The aim is to find the biaxial strain in the (001) plane at which WClO2 (P4/mmm) has a volume per atom of 16.78 Å³, to within 0.03 Å³. I use LDA in VASP. Available settings: -0.8, 0, +0.8 and +1.6 %. Calculations at other settings are not possible.

I start at 0 % and obtain 17.01 Å³. So far the result is too high. Because stretching a crystal usually gives it more volume, the next run used -0.8 %. It gives 16.78 Å³. That is within the tolerance, so the search ends here.